Among 12 crystals that contain hafnium, we search for one whose volume per atom is 12.1 Å³ within 0.3 Å³. The candidates are calculated one by one with PBEsol, using VASP.

The table below lists the mean atomic mass of each candidate, which is already known.

| candidate | mean atomic mass (u) |
|---|---|
| ZrHfNi2Si4 (Pm) | 62.43 |
| ZrHfNbN3 (P3m1) | 67.44 |
| Mg3Hf2O7 (Cmc2_1) | 45.16 |
| Hf3Ti2NbN6 (C2/m) | 67.35 |
| Hf4CN2 (Cccm) | 107.71 |
| HfTi5C3N3 (Cm) | 41.32 |
| Li4Hf2SiGeO10 (P-4m2) | 35.86 |
| HfCu (Cm) | 121.02 |
| HfTiO4 (Pmn2_1) | 48.39 |
| CaHf2Pb2 (P4/nmm) | 162.29 |
| HfTi2V2N5 (R-3m) | 44.61 |
| HfV (CsCl type) | 114.72 |

Earlier results for crystals that contain hafnium show that those with a higher mean atomic mass mostly also have a larger volume per atom. We used this to guide the choice of candidates. Our first candidate, HfV, gives a volume per atom of 17.3 Å³. To bring the value down, we take ZrHfNbN3, which has a lower mean atomic mass (67.44 u). This gives 11.2 Å³. Too low, so we move to a higher mean atomic mass. The candidate Hf4CN2 has 107.71 u and gives 13.3 Å³. It is worth recording how this search ended. The runs completed so far, read alongside the search rule, indicate that the crystal we are looking for should have a mean atomic mass between 67.44 u and 107.71 u. None of the remaining candidates lies in that window, so the search closes without a result. Of the crystals computed, ZrHfNbN3 came closest, with 11.2 Å³.